### FeNi5 (P-3m1): mean nearest-neighbour distance against pressure

The task is to determine the pressure that brings the mean nearest-neighbour distance of FeNi5 (P-3m1) to 2.4828 Å, allowing a deviation of 0.0030 Å. Each run is a PET-OMat-S calculation in UPET. Consider only 0, 2, 4, 6 and 8 GPa, since runs at any other setting are not possible here.

Start with 6 GPa. The result is 2.4339 Å. The value so far is too low. Since pressure usually brings the atoms closer together, the next setting is 4 GPa. It gives 2.4385 Å. The change was in the right direction but insufficient. Continuing to 0 GPa gives 2.4822 Å. The tolerance is satisfied, and the search is complete.